Target band gap across crystals of space group P3m1

Among 11 crystals of space group P3m1, one with a band gap of 1.04 eV, within 0.10 eV, is sought. Each candidate gets a separate G0W0@PBE calculation in ABINIT. Structures come from a prior relaxation with PBEsol.

Known mean atomic masses of the candidates:

```
candidate   mean atomic mass (u)
Mg2AsI                     62.61
LiAg2BrCl2                 62.25
ScBiO3                     60.39
GaInP2                     61.62
AlGaSbAs                   73.35
GaAlN2                     31.18
InAlSb2                    96.33
Al2AsP                     39.96
YAlO3                      32.78
YScGaN3                    40.93
Cu2ICl                     72.36
```

Within crystals of space group P3m1, earlier results indicate that the band gap is mostly smaller where the mean atomic mass is higher. This guides which candidate comes next.

1. Candidate one is ScBiO3, at 1.90 eV.
2. This is too high, so the next candidate has a higher mean atomic mass: AlGaSbAs, at 73.35 u. It gives 0.73 eV.
3. Linear estimate: a mean atomic mass of about 69.92 u. Nearest remaining candidate: Cu2ICl, at 72.36 u, giving 1.07 eV.

After three runs, Cu2ICl gives 1.07 eV, meeting the target.